We look for a crystal among 10 crystals of three elements whose formation energy is -1.4144 eV/atom, to within 0.1000 eV/atom. Each candidate is calculated separately with r2SCAN, using VASP 6.6.1. For each candidate, the mean nearest-neighbour distance is known from previous calculations, as listed here.

```
candidate  structure  mean nearest-neighbour distance (Å)
YMgAg       P6_3/mmc                               2.9830
K2SnAs2         Ibam                               2.9326
SrTiO3           R3m                               2.0948
Mg4TeSe3        P3m1                               2.5963
ZrMoSi          Pnma                               2.6001
AlB3N4        P6_3mc                               1.6186
TiSi3O8         Immm                               1.7842
Sc2SnTe4       I-4m2                               2.9107
Mn5SiB2       I4/mcm                               2.1277
HfWN              Cm                               2.1229
```

To guide the choice, we rely on a trend seen in earlier results for crystals of three elements: where the mean nearest-neighbour distance is larger, the formation energy is mostly higher as well.

For TiSi3O8, the first candidate, the formation energy is -2.9527 eV/atom.

The result is below the target. We therefore choose a candidate with a larger mean nearest-neighbour distance, namely Mg4TeSe3 (2.5963 Å), and obtain -1.3514 eV/atom.

The search is complete: this is the crystal we were after, found after two runs.